Determination of the share of Cl replaced by I at which ZrHfP2Cl2 (single layer) attains a specified lattice parameter b

The task is to find the share of Cl replaced by I at which ZrHfP2Cl2 (single layer) has a lattice parameter b of 6.5883 Å, to within 0.0100 Å. The answer is sought through PBEsol calculations in GPAW 26.7.0. The available runs are limited to the settings 0, 25, 50, 75 and 100 %.

At 0 %, the starting point, the result is 6.5454 Å. The search began at the end of the range. That first value was too low. So the remaining settings all lie on one side. Next comes 50 %, which gives 6.6880 Å. Linear estimation from the last two runs suggests 15 %. Taking the nearest available setting, 25 %, one obtains 6.6160 Å. Between the adjacent settings 0 % and 25 % the result passes through the target of 6.5883 Å, but neither value is within the tolerance. The best available is 25 %, at 6.6160 Å. By linear interpolation the target would be reached at about 15 %.

The following table gives every run, in the sequence in which it was performed.

\begin{tabular}{lr}
\hline
share replaced (\%) & b (Å) \\
\hline
0 & 6.5454 \\
50 & 6.6880 \\
25 & 6.6160 \\
\hline
\end{tabular}